Setting the density of LaLuO3 (P3m1) through the pressure

Using PBE+D3(BJ) in Quantum ESPRESSO, I looked for the pressure that brings the density of LaLuO3 (P3m1) to 8.885 g/cm³, to within 0.050 g/cm³. I should say that runs are possible at 0, 4, 8 and 16 GPa and at nothing in between.

I started at 0 GPa, which gave 8.415 g/cm³. Up to now the value is too low. It is known that pressure raises the density. Following that, the search moves on to 4 GPa, where the result is 8.672 g/cm³. A straight line through the last two runs reaches the target at about 7.3 GPa. The nearest setting available is 8 GPa, which gave 8.906 g/cm³. This result is close enough to 8.885 g/cm³, so no further runs are needed. The search took three runs in total.